I wanted to find which of 8 films that contain selenium has an ionisation energy of 6.28 eV, within 0.03 eV, calculating the ionisation energy for one candidate at a time with PBEsol+D3 in GPAW. The geometries come from a prior relaxation with r2SCAN.

For each candidate, the band gap from earlier calculations is as follows.

| candidate | crystal structure | film | band gap (eV) |
|---|---|---|---|
| Cd5SeS4(100) | Imm2 | 8.3 Å | 1.60 |
| GaAgSe2(110) | I-42d | 8.4 Å | 1.40 |
| NaInSe2(11-20) | R-3m | 9.9 Å | 0.98 |
| MgSe(11-20) | wurtzite | 8.4 Å | 2.85 |
| BeCd4Te3Se2(010) | Cm | 8.7 Å | 1.62 |
| ZnHgTeSe(11-20) | R3m | 8.6 Å | 1.13 |
| Mg5Te3Se2(100) | C2/m | 9.2 Å | 1.56 |
| MgCd2Te2Se(11-20) | P3m1 | 8.9 Å | 1.72 |

I guide the choice by a trend seen in earlier results for films that contain selenium: those with a larger band gap mostly have a higher ionisation energy.

I started with NaInSe2(11-20) and obtained 4.95 eV.

To bring the value up, I picked MgSe(11-20), with a larger band gap (2.85 eV), and got 6.29 eV.

This crystal is the one I was looking for.